The band gap as a selection criterion for films that contain magnesium

The task is to find, among 12 films that contain magnesium, one with a band gap of 0.624 eV ± 0.100 eV. Candidates are calculated one after another with PBEsol in VASP 6.6.1. Earlier calculations give the mean nearest-neighbour distance for every candidate, as the following table shows.

| candidate | crystal structure | film | mean nearest-neighbour distance (Å) |
|---|---|---|---|
| Mg2Cd3Te5(11-20) | R3m | 4.6 Å | 2.7328 |
| MgTiO3(0001) | – | 9 Å, Mg at the surface | 1.8883 |
| BaMgSi(100) | P4/nmm | 6.9 Å | 2.9061 |
| MgCdSe2(11-20) | P3m1 | 6.4 Å | 2.5481 |
| MgAs2O6(100) | P4_2/mnm | 4.5 Å | 1.7792 |
| Mg2Bi(010) | Amm2 | 7.1 Å | 3.0497 |
| MgO2(11-20) | R-3m | 4.8 Å | 1.6495 |
| MgZnCd2O4(11-20) | P3m1 | 5.1 Å | 1.9932 |
| MgCdSeS(11-20) | R3m | 8.3 Å | 2.4630 |
| CaMgO4(001) | P2_1/c | 7.7 Å | 1.7243 |
| MgZn3CdSe5(11-20) | R3m | 6.1 Å | 2.4303 |
| MgFeO2(11-20) | R-3m | 7.4 Å | 2.0183 |

In earlier results for films that contain magnesium, those with a larger mean nearest-neighbour distance mostly had a smaller band gap. This trend is used to decide which candidate to try next.

1. The first run is for MgFeO2(11-20) and gives 0.000 eV.
2. The value is too low, so the search turns to a smaller mean nearest-neighbour distance: MgAs2O6(100), at 1.7792 Å, gives 2.518 eV.
3. A linear estimate from the last two results places the target near a mean nearest-neighbour distance of 1.9590 Å. The closest remaining candidate is MgZnCd2O4(11-20), with 1.9932 Å, which yields 1.159 eV.

The search is concluded at this step. Given the rule that guided it and the values obtained, the mean nearest-neighbour distance sought lies between 1.9932 Å and 2.0183 Å. Among the candidates that have not been tried, there is none in this range. For comparison, the closest result was that of MgZnCd2O4(11-20), at 1.159 eV, after three runs in total.